### Strain along [001] under uniaxial stress required for a target uniaxial stress in Mn2Fe2Ni3Pd (P4mm)

The strain along [001] under uniaxial stress at which the uniaxial stress of Mn2Fe2Ni3Pd (P4mm) reaches 0.78 GPa, within 0.10 GPa, is sought by calculations with PET-OMat-S in UPET 0.3.1. Only the settings -1.5, -0.75, +0.75 and +1.5 % are available for runs.

The initial calculation is performed at +1.5 % and yields 1.46 GPa. The value obtained so far is too high. Since more stretching needs more tensile stress, +0.75 % was run next, and 0.71 GPa was obtained. The result is close enough to 0.78 GPa, so the search is ended. In total, two runs were made. Interpolated between the calculated points, the setting for exactly 0.78 GPa is about +0.820 %.